For Na4TeO5 (P-1), the task is to tune the pressure until the density is 4.792 g/cm³, within 0.040 g/cm³. Each setting is calculated with PET-OMat-S+D3(BJ) in UPET. The setup allows runs at 0, 4, 8, 12 and 16 GPa only, and nothing in between.

At 12 GPa, the starting point, the result is 4.670 g/cm³. Our current value was too low. Physics helps here: pressure raises the density. That fixes the side of the next setting, 16 GPa, and the run there gave 4.813 g/cm³. That result falls inside the tolerance, and the search ends after two runs. Between the runs, an interpolation suggests that 4.792 g/cm³ would be hit at about 15.41 GPa.